Calculations with PET-MAD-S 1.6 (UPET) are used to find the strain along [100] under uniaxial stress that brings the mean nearest-neighbour distance of Ti4CN (I-4m2) to 2.0508 Å, within 0.0005 Å. Calculations are available only at the following settings: -2, -1, 0, +1 and +2 %.

At 0 %, the initial calculation yields 2.0537 Å.

This is above the target. A second run at -1 % establishes the direction and gives 2.0566 Å.

Taking the last two results as linear gives about +1.0 % for the target. The nearest available setting is +1 %, with 2.0506 Å.

With this result inside the tolerance, the search concludes after three runs.